Minimum direct gap of MoN2 (P6_3/mmc) as a function of pressure

Which pressure gives MoN2 (P6_3/mmc) a minimum direct gap of 1.391 eV, within 0.008 eV? This is found by calculation, with WC in GPAW 26.7.0. Crystal structures were relaxed with r2SCAN before these calculations. Runs are possible only at 0, 5, 10, 15 and 20 GPa.

First run at 0 GPa: the result is 1.237 eV. 10 GPa comes next and gives 1.314 eV. The opening run, made at the end of the range, came out too low, which left only one direction to search. A straight line through the last two runs reaches the target at about 20.0 GPa. The nearest available setting, 20 GPa, gives 1.388 eV. The result is within the tolerance. The search is complete after three runs.